This entry looks for an ionisation energy of 3.13 eV, to within 0.10 eV, among 10 films that contain sodium, calculating one candidate at a time with PBE in VASP. Known band gaps of the candidates, taken from earlier calculations:

```
candidate        crystal structure    film  band gap (eV)
NaNbO3(10-11)                  R-3   4.5 Å           3.88
NaC(110)                  I4_1/acd   7.2 Å           3.36
NaSrP(10-10)                 P-62m  13.3 Å           0.57
NaCaLaI6(11-20)               P312  15.9 Å           2.52
NaInF4(11-20)                 R-3m   7.8 Å           4.09
NaYbS2(11-20)                 R-3m   7.8 Å           2.63
CsNaCl2(11-20)                R-3m   4.4 Å           4.50
NaTaO3(001)                   Pnma   8.3 Å           2.30
NaBiO2(001)                   C2/c   7.2 Å           1.35
NaTmO2(001)               I4_1/amd   5.1 Å           0.36
```

Previous data on films that contain sodium link a larger band gap to a higher ionisation energy in most cases, and that steers which candidate comes next.

The search starts with NaYbS2(11-20), whose ionisation energy comes out at 5.13 eV. Above target, so the next pick is NaSrP(10-10), whose band gap, 0.57 eV, is smaller. Result: 2.68 eV. The two most recent results, joined by a straight line, point to a band gap of roughly 0.95 eV. NaBiO2(001), with 1.35 eV, is the nearest remaining candidate, and its calculation gave 4.37 eV. Search closed without a result. The target was 3.13 eV, and from the completed runs and the search rule the band gap needed falls between 0.57 eV and 1.35 eV. For the candidates still untried, every band gap lies outside that range. NaSrP(10-10)'s result of 2.68 eV came closest.